# Finding the strain along [110] under uniaxial stress that gives NbRu (P4/mmm) its target transverse strain

Goal: find the strain along [110] under uniaxial stress at which the transverse strain of NbRu (P4/mmm) reaches 0.9 %, within 0.1 %. We run PBE calculations in VASP. The only settings we can calculate are -2.4, -1.2, +1.2 and +2.4 %.

We begin with +2.4 %, which yields −0.9 %. The value so far is too low. Since a crystal that is stretched in one direction usually shrinks across it, the next run moves to −1.2 %, which gives 0.5 %.

We fit a straight line to the last two runs, which hits the target near −2.2 %. The run at −2.4 %, closest to that, gives 1.0 %. The value is close enough to 0.9 %, so the search closes after three runs.